So, for CrCl3 (single layer), we're looking for the share of Cl replaced by Br where the mean nearest-neighbour distance comes out at 2.34 Å, within 0.01 Å. Each run is a PBEsol calculation in VASP 6.6.1. The runs available to us cover 0, 16.7, 66.7, 83.3 and 100 %, and nothing in between.

We start at 100 % and get 2.48 Å. Look at where we started: an end of the range, and the value was already too high. Only one direction is left, so we go to 66.7 %, which gives 2.40 Å.

The last step helped, but only partly, so we push on to 16.7 % and get 2.34 Å. Close enough to 2.34 Å, and the search ends after three runs.